**Searching point defects in crystals that contain carbon for a wanted maximum gap near the Fermi level**

Which of 8 point defects in crystals that contain carbon has a maximum gap near the Fermi level of 0.889 eV, within 0.100 eV? We calculate the maximum gap near the Fermi level for one candidate at a time with PBEsol in VASP.

The table below summarizes what earlier calculations give for the change in volume per atom of each candidate.

| candidate | crystal structure | defect | change in volume (%) |
|---|---|---|---|
| Si4SnC5 | I-4m2 | N-doped, cell of 50 atoms | -0.503 |
| SiPbC2 | P-4m2 | Sb-doped, cell of 32 atoms | -0.483 |
| CaH2CClO3 | C2/m | Mg-doped, cell of 32 atoms | -3.262 |
| TiSiC2 | P6_3mc | P-doped, cell of 32 atoms | 3.370 |
| BC2N | Pmm2 | Al-doped, cell of 32 atoms | 4.811 |
| ScAlCO | R-3m | P-doped, cell of 32 atoms | 2.893 |
| SrCO3 | R-3c | Mg-doped, cell of 40 atoms | -5.790 |
| SiSnC2 | P-4m2 | 25% N | -0.862 |

For point defects in crystals that contain carbon, a larger change in volume per atom has mostly gone along with a smaller maximum gap near the Fermi level in earlier results. That trend guides which candidate to try.

1. Our first calculation, for Mg-doped SrCO3, yields 4.474 eV.
2. Since the result is above the target, the next candidate should have a larger change in volume per atom. We pick P-doped ScAlCO (2.893 %), which gives 0.304 eV.
3. With the result below the target, we try Sb-doped SiPbC2, whose change in volume per atom of -0.483 % is smaller. Its result is 0.950 eV.

This is the crystal we were looking for, so the search stops here.